Which of 12 films that contain sodium has an ionisation energy of 2.8 eV, within 0.1 eV? We answer this by calculating the ionisation energy of one candidate after another with LAK in VASP 6.6.1. The crystal structures had been relaxed with PBEsol before these calculations. The following table lists the band gap of the candidates, taken from earlier calculations.

```
candidate         crystal structure                    film  band gap (eV)
NaBiS2(11-20)                  R-3m                   8.0 Å            2.2
NaMgAs(001)                  P4/nmm                  14.2 Å            1.7
NaCl(110)                 rock salt                  11.9 Å            5.1
NaNO2(100)                     Imm2                   7.1 Å            2.9
NaAsF6(001)                       –   8 Å, F at the surface            6.3
NaZnP(100)                   P4/nmm                  12.0 Å            1.4
Na2PS3(110)                    C2/m                   5.6 Å            3.6
Na2BiSbS4(11-20)                  –  8 Å, Sb at the surface            2.2
Na3Bi(0001)                P6_3/mmc                  19.3 Å            0.2
NaC(110)                   I4_1/acd                  11.9 Å            3.5
NaBeAs(11-20)              P6_3/mmc                   3.8 Å            2.0
Na2YBiS4(11-20)                   –   8 Å, Y at the surface            3.2
```

Among films that contain sodium, a larger band gap mostly goes with a higher ionisation energy, according to earlier results. The search uses this trend.

For NaNO2(100), the first candidate, the ionisation energy comes out as 5.9 eV. This is above the target, so a crystal with a smaller band gap is next: Na3Bi(0001), with 0.2 eV. It gives 2.8 eV. With a result matching 2.8 eV, this crystal is the one sought, identified after two runs.